At which biaxial strain in the (11-20) plane does the volume per atom of Mg2TeS (P3m1) reach 27.19 Å³, within 0.05 Å³? We answer this with MACE-MPA-0+D3(BJ) calculations in MACE 0.3.16. Only the settings -2, -1, 0, +1 and +2 % are available, so the search is limited to these values.

At 0 %, the first result is 27.48 Å³. Because stretching a crystal usually gives it more volume and the current value is too high, the next setting to try is -2 %. This yields 26.97 Å³. A straight line through the last two runs reaches the target at about -1.1 %. The nearest available setting is -1 %, which gives 27.22 Å³. This is within the tolerance, so the search ends here.